### Screening of crystals that contain oxygen by density

Task: among 15 crystals that contain oxygen, find one with a density of 5.6 g/cm³ ± 0.2 g/cm³. Candidates are calculated one by one with PBE in Quantum ESPRESSO.

Candidates and their mean atomic masses, known in advance:

| candidate | mean atomic mass (u) |
|---|---|
| LuYO3 (R-3c) | 62.4 |
| InP3O9 (Cc) | 27.1 |
| Mn3Fe2O5 (R-3m) | 35.6 |
| RbBa4Sb3O (I4/mcm) | 112.9 |
| Ga2Ge2O7 (Fd-3m) | 36.1 |
| VWCO (P3m1) | 65.7 |
| BaAu2PbO4 (C2/m) | 100.3 |
| LaGaO3 (Imma) | 51.3 |
| Mg5ZnO6 (Cmmm) | 23.6 |
| BaSrZr2O6 (Cmcm) | 50.3 |
| Pb2SbPO6 (Fm-3m) | 66.3 |
| ZrTiO4 (Pmn2_1) | 33.8 |
| TiSnPb2O6 (P4/mmm) | 67.7 |
| AlCuSn2O6 (R3) | 42.4 |
| TiSn3O8 (R-3) | 44.3 |

Previous results show that, for crystals that contain oxygen, the mean atomic masses and densities mostly rise together: a higher mean atomic mass goes with a higher density. The choice was made accordingly.

The first candidate is Mg5ZnO6. Its density comes out as 4.0 g/cm³.

This is too low, so a crystal with a higher mean atomic mass is taken next: TiSn3O8, with 44.3 u. It gives 6.7 g/cm³.

A straight line through the last two results puts the target at a mean atomic mass of about 35.9 u. Of those left, Ga2Ge2O7 comes nearest (36.1 u) and gives 6.0 g/cm³.

By the linear estimate, the mean atomic mass should be about 31.4 u. Nearest among the remaining crystals: ZrTiO4, 33.8 u, giving 2.9 g/cm³.

Below target, hence a candidate with a higher mean atomic mass: Mn3Fe2O5 (mean atomic mass 35.6 u) gives 5.6 g/cm³.

This crystal is the one sought, and the search ends here.